This section describes a search: at which share of Te replaced by Se does the Poisson's ratio of CaY2Te4 (P2/m) come to 0.227, within 0.001? The calculations were done with PBEsol, using VASP. Only the settings 25, 50, 75 and 100 % can be computed, and the search is restricted to these values.

We start at 75 % and obtain 0.231.

The value is above the target. With only one point we cannot tell the direction, so we try 50 % next and get 0.232.

That took us further from the target, so the next run is at 100 % instead, giving 0.227.

This is within the tolerance, so the search ends here.